This search looks for the biaxial strain in the (11-20) plane that gives CoCu2Pt3 (P3m1) a mean nearest-neighbour distance of 2.506 Å, within 0.005 Å. Each run is a calculation with PBEsol in VASP. Runs were possible at a fixed set of values, namely -4.5, -3, -1.5 and 0 %.

The search begins at 0 %, which gives 2.576 Å.
So far the value is too high. Physics tells us that stretching a crystal usually moves its atoms apart. That points the search toward -1.5 %. The run there gives 2.540 Å.
A linear estimate from the last two runs puts the target near -2.9 %. We run at -3 %, the nearest setting. The result is 2.503 Å.
That counts as a match for 2.506 Å. The search stops after three runs.